At which pressure does the volume per atom of Si4SnC5 (I-4m2) come to 11.013 Å³, within 0.040 Å³? This is answered by PBE calculations carried out in CP2K. Results can be obtained at 0, 5, 10 and 15 GPa and at no intermediate or additional settings.

The first run, at 0 GPa, gives 11.551 Å³.

It is known that pressure lowers the volume per atom. With the current value too high, 5 GPa was therefore chosen next, and 11.264 Å³ was obtained.

From a straight line through the last two results, the target is expected at about 9.4 GPa. The run at 10 GPa, the nearest possible, gives 11.009 Å³.

This result lies within the tolerance of the target value, so no further runs were made.

For reference, the runs are tabulated below in the order of execution.

| pressure (GPa) | volume per atom (Å³) |
|---|---|
| 0 | 11.551 |
| 5 | 11.264 |
| 10 | 11.009 |